The search looks for the strain along [010] under uniaxial stress that brings the volume per atom of Si6GeSn (Amm2) to 22.349 Å³ within 0.020 Å³, using r2SCAN calculations in GPAW. The available settings are -1.6, -0.8, 0, +0.8 and +1.6 %. Runs at other settings are not possible.

Run 1 at +0.8 %: 22.234 Å³. The value is too low, and stretching a crystal usually gives it more volume. The next setting is therefore +1.6 %, with a result of 22.335 Å³. This meets the target 22.349 Å³ within the tolerance. The search ends here, after two runs.